What share of Hf replaced by In gives HfSe2 (CdI2 type) a lattice parameter a of 3.7403 Å, within 0.0020 Å? PET-MAD-S 1.6+D3(BJ) calculations in UPET provide the answer. Calculations are available only at 0, 5.56, 11.11 and 25 %.

The first run, at 5.56 %, gives 3.7527 Å. This is too high, and one run does not show which way to go, so a second run follows at 11.11 %. It gives 3.7636 Å. Wrong direction: the next run, at 0 % on the other side, gives 3.7414 Å. This is within the tolerance, so the search ends after three runs.